The objective was a maximum zone-centre phonon frequency without LO shift of 648.0 cm⁻¹, within 20.0 cm⁻¹, from one of 11 crystals that contain tin. Candidates were calculated one after another in MACE with MACE-MPA-0. The table below gives the known mean atomic mass for every candidate.

| candidate | structure | mean atomic mass (u) |
|---|---|---|
| ZnCdSnO3 | Pmm2 | 57.42 |
| TiSi2SnC2 | Imm2 | 41.13 |
| MnCoSn2 | P2/m | 87.82 |
| NbSnPb2O6 | Fm-3m | 72.20 |
| Si5Sn3 | P-43m | 62.07 |
| Ti3Co3Si2Sn | P-62m | 55.03 |
| Cu4Hg2GeSnSe8 | Amm2 | 92.40 |
| SnPb2Se4 | Ama2 | 121.28 |
| VGeSnC | P3m1 | 63.57 |
| Ni2PdSn | Heusler | 85.63 |
| Sn2As2O7 | P2_1/c | 45.39 |

The candidates were ordered using a trend found in earlier results for crystals that contain tin: those with a higher mean atomic mass mostly had a lower maximum zone-centre phonon frequency without LO shift.

The search started with MnCoSn2, which gave 234.4 cm⁻¹. To bring the value up, a lower mean atomic mass was needed. TiSi2SnC2, at 41.13 u, was calculated and returned 654.5 cm⁻¹. The requirement was met, and no further crystals were examined.